Finding the share of Ga replaced by Al at which GaN (P4_2/mnm) reaches a given lattice parameter a

Using PBEsol in VASP, we search for the share of Ga replaced by Al at which the lattice parameter a of GaN (P4_2/mnm) lies within 0.0090 Å of 5.4648 Å. The setting cannot be varied freely here, because results can be obtained at 0, 25, 50, 75 and 100 % and at no other values.

Starting at 25 %, we find 5.4248 Å. This is too low, and a single run does not tell us which way to go, so we make a second run at 0 %. It gives 5.4687 Å. The result lies within the tolerance, and the search for 5.4648 Å is complete after two runs.